The question is at what strain along [010] under uniaxial stress the band gap of Ge3Cl8 (P2_1/c) equals 2.412 eV, give or take 0.005 eV. Each run is an HSE06@PBE calculation in GPAW. The crystal structures were relaxed beforehand with rev-vdW-DF2. Only a fixed set of settings can be run here: -1.6, -0.8, 0, +0.8 and +1.6 %.

The search begins at 0 %, with a result of 2.457 eV. The value is above the target. To see which way the setting acts, we try +0.8 % and get 2.429 eV. The linear estimate from the last two runs is about +1.29 %. The closest available setting is +1.6 %, and it gives 2.413 eV. That matches 2.412 eV within the tolerance, so no more runs are needed.